We want to know at which strain along [111] under uniaxial stress the volume per atom of CdTe (zinc blende) reaches 34.103 Å³, within 0.030 Å³. We answer this with PET-OMAD-S calculations in UPET. Runs are available at -2.4, -1.2, 0, +1.2 and +2.4 % and at no other settings.

Starting at +2.4 %, we get a result of 34.596 Å³. The value obtained so far is too high. Since stretching a crystal usually gives it more volume, the next run uses +1.2 %, which gives 34.427 Å³. At -1.2 %, the available setting closest to the linear estimate of -1.1 % from the last two runs, the result is 34.091 Å³. That is within the tolerance, and the search stops here, after three runs in total.

Each of the runs above appears in the table below, in the order it was made.

```
strain (%)  volume per atom (Å³)
2.4                       34.596
1.2                       34.427
-1.2                      34.091
```